### Finding the thickness of a film with (10-10) faces at which MgSe (wurtzite) reaches a target electron affinity

The electron affinity of MgSe (wurtzite) depends on the thickness of a film with (10-10) faces. Runs with RPBE+D3 in GPAW are used to find where it comes to 3.54 eV, within 0.01 eV. The crystal structures had been relaxed with PBEsol before these calculations. Runs can only be done at 7.3, 11, 14.6 and 18.3 Å. Nothing in between is available.

The search begins at 11 Å, with a result of 3.52 eV.

With the value too low and no trend from one run, the next calculation at 18.3 Å gives 3.56 eV.

The target lies between the results at 11 Å and 18.3 Å, so the next run is at 14.6 Å, between them. It gives 3.54 eV.

This meets the tolerance, which ends the search after three runs.